Screening crystals of space group Pm for a specified maximum zone-centre phonon frequency without LO shift

Aim: to find which of 13 crystals of space group Pm has a maximum zone-centre phonon frequency without LO shift of 450.3 cm⁻¹, within 30.0 cm⁻¹. The maximum zone-centre phonon frequency without LO shift is calculated with PET-OMat-S+D3(BJ) in UPET, one candidate at a time.

Known mean atomic mass of the candidates:

| candidate | mean atomic mass (u) |
|---|---|
| GeSnSe2S2 | 69 |
| TaNbP2O10 | 35 |
| Al3Ga2InSb6 | 89 |
| Mn3HgSeS3 | 68 |
| Al8Se5S3 | 44 |
| ZrTiS6 | 41 |
| In8Se5S3 | 88 |
| TaNbAs2O10 | 42 |
| Zn3HgSe4 | 89 |
| TaNbSb2O10 | 48 |
| SiSnSe2S2 | 61 |
| Sc2BiSbTe6 | 119 |
| Ta3Al3N8 | 53 |

Earlier results for crystals of space group Pm show that those with a higher mean atomic mass mostly have a lower maximum zone-centre phonon frequency without LO shift. This guides the choice of candidates.

The search starts with In8Se5S3, which gives 277.1 cm⁻¹.

Below target. Next: GeSnSe2S2, lower mean atomic mass (69 u). Result: 324.9 cm⁻¹.

Too low. Moving to a lower mean atomic mass, the search takes Ta3Al3N8, whose mean atomic mass is 53 u, and obtains 935.6 cm⁻¹.

The last two results, taken on a straight line, point to a mean atomic mass of about 66 u. The next candidate is therefore Mn3HgSeS3 (68 u), giving 291.1 cm⁻¹.

On a linear estimate the target corresponds to a mean atomic mass of about 64 u. Among those left, SiSnSe2S2 lies closest with 61 u. Its result is 424.3 cm⁻¹.

This crystal is therefore the one sought, and no further candidates are examined.